Which of 12 crystals that contain copper has a Debye temperature of 546.38 K, within 7.00 K? To answer this, candidates are calculated one after another using PET-OMat-S in UPET 0.3.1. The candidates and their volume per atom, as obtained in earlier calculations, are tabulated below.

```
candidate      structure  volume per atom (Å³)
Co2Cu               P2/m                11.199
NiCu2Ru               Cm                12.184
Al4NiCu3            Pmmm                12.853
VCuGe2O6              R3                10.399
MgCuS2             P-4m2                20.387
InCuPd2           I4/mmm                15.680
AlNi2Cu2IrMo2       Pmmm                13.241
CoNiCu2             Imm2                11.283
Cu3Ru               C2/m                12.492
CdCu2Pb          Heusler                18.658
Co3Ni2Cu3           Pmm2                11.160
Zr10CuAuSn6        P-31m                21.646
```

In earlier work on crystals that contain copper, those with a larger volume per atom were mostly found to have a lower Debye temperature. Candidates are picked with this in mind.

First to be calculated is Zr10CuAuSn6, with a Debye temperature of 326.86 K. Since the result is below the target, Al4NiCu3 is chosen next for its smaller volume per atom of 12.853 Å³. Its result is 324.96 K. With Al4NiCu3 the value drifted away from the target instead of approaching it. This indicates that the volume per atom is not the whole story, and the search continues. Since the result is below the target, VCuGe2O6 is chosen next for its smaller volume per atom of 10.399 Å³. Its result is 541.75 K. The result is within tolerance of the target, which identifies this as the crystal sought.